The question is at which share of Al replaced by B the lattice parameter c of AlN (wurtzite) reaches 4.64 Å, within 0.04 Å. Calculations with PBEsol in Quantum ESPRESSO 7.5 answer it. Runs are available only at 0, 25, 50, 75 and 100 %.

The first setting is 75 %. It gives 4.44 Å. This lies below the target. A single run cannot show the trend, so the next run is at 50 %. The result is 4.62 Å. The target of 4.64 Å is reached within the tolerance. The search ends here after two runs.